Among 10 crystals that contain cobalt, we look for a mean nearest-neighbour distance of 2.240 Å with a tolerance of 0.010 Å. The mean nearest-neighbour distance of each candidate is calculated with LDA in SIESTA, one at a time. For every candidate, the mean atomic mass is already known. It is listed in the table below.

| candidate | mean atomic mass (u) |
|---|---|
| Al4Co2PtRu (Cmmm) | 65.24 |
| Li4Co3NiO8 (R-3m) | 24.45 |
| CoNiPt2 (Cmmm) | 126.95 |
| CoAu2PtSi4 (Pm) | 95.04 |
| TaCo2Cu (P4/mmm) | 90.59 |
| CoNiSi2 (Pmn2_1) | 43.45 |
| CoSi (Pnma) | 43.51 |
| CoPdSiGe (P4mm) | 66.52 |
| ZrCoSb (half-Heusler) | 90.64 |
| Co2Ru (Amm2) | 72.98 |

Among crystals that contain cobalt, a higher mean atomic mass mostly goes with a larger mean nearest-neighbour distance, as earlier results show. We use this to choose among the candidates.

1. First, Co2Ru is calculated. The result is a mean nearest-neighbour distance of 2.452 Å.
2. This is too high, so the next candidate should have a lower mean atomic mass. We take CoNiSi2, whose mean atomic mass is 43.45 u. It gives 2.243 Å.

This matches the target of 2.240 Å within the tolerance, so this crystal is the one we are looking for.